Calculations with r2SCAN in VASP serve to find the share of Se replaced by Te that brings the density of states near the Fermi level of GeSn2Se6 (single layer) to 0.505 states/eV per atom, to within 0.010 states/eV per atom. Geometries come from a separate, earlier relaxation with PBE. Calculations are available only at 33.3, 50, 83.3 and 100 %, so the answer must be chosen from these settings.

The search begins at 33.3 % with a value of 0.271 states/eV per atom.
The opening run, at the outermost setting, returned a value that is too low. The remaining candidates all lie on one side of it, so 50 % follows, with a result of 0.318 states/eV per atom.
The change was in the right direction yet fell short, and 83.3 % is tried next, with 0.455 states/eV per atom as the result.
A linear estimate places the target at about 95 %. At 100 %, the nearest available setting, the result is 0.507 states/eV per atom.
This meets the target of 0.505 states/eV per atom within the tolerance, and no further runs are needed.